Selecting among crystals that contain lithium by maximum zone-centre phonon frequency without LO shift

This section follows a search through 11 crystals that contain lithium for a maximum zone-centre phonon frequency without LO shift of 513 cm⁻¹, with a tolerance of 10 cm⁻¹, where each candidate was calculated in turn with MACE-MPA-0 in MACE 0.3.16.

For each candidate, the bulk modulus is already known from previous calculations and is shown below.

| candidate | bulk modulus (GPa) |
|---|---|
| LiLaCdP2 (Pmmm) | 61.8 |
| LiGa2Ag (P2/m) | 49.4 |
| LiAg2 (cubic Laves) | 46.5 |
| LiNdSO (P4/nmm) | 76.6 |
| Li4HgRh2Pb (R3m) | 66.4 |
| Li2MgPb (Heusler) | 22.5 |
| Li2CdSiO4 (C2/m) | 101.6 |
| Li2TlCuO2 (I4mm) | 53.6 |
| LiTi4TlO8 (F-43m) | 116.5 |
| RbLi6BiO6 (R-3m) | 89.2 |
| Li2VBiO6 (P4/m) | 117.7 |

For crystals that contain lithium, previous results indicate that the maximum zone-centre phonon frequency without LO shift is mostly higher when the bulk modulus is higher, and the search made use of this.

Li4HgRh2Pb is taken first, and its maximum zone-centre phonon frequency without LO shift comes to 357 cm⁻¹.

Being too low, the result leads to RbLi6BiO6, a candidate with a higher bulk modulus of 89.2 GPa. Its calculation gives 563 cm⁻¹.

Drawing a straight line through the last two points gives a bulk modulus of roughly 83.7 GPa for the target, and the nearest remaining candidate, LiNdSO (76.6 GPa), yields 512 cm⁻¹.

This is the crystal that was sought, and the search ends here.